Goal: one of 9 crystals that contain germanium with a minimum direct gap of 1.15 eV, within 0.09 eV. Candidates are calculated singly with SCAN in VASP. I took the structures from an earlier relaxation with PBEsol.

The table below lists the mean atomic mass of each candidate, which is already known.

```
candidate  structure  mean atomic mass (u)
SiGe3O8         Cmmm                    31
Ga2CdGeN4        I-4                    48
Si5Ge          P-3m1                    36
SiGeSnSe6         P2                    77
Si14GeSn       P-42m                    37
SiGe3O8         P2/m                    31
Si11Ge          P3m1                    32
Zr2GeSnO8       Pmm2                    42
MgZnGe2O4       P3m1                    37
```

For crystals that contain germanium, earlier results link a higher mean atomic mass to a lower value of minimum direct gap in most cases. I pick candidates with this in mind.

For Si11Ge, the first candidate, the minimum direct gap comes out as 1.28 eV. That is too high, so I take a crystal with a higher mean atomic mass next: Si5Ge, whose mean atomic mass is 36 u. It gives 1.15 eV. This crystal meets the target, and I end the search.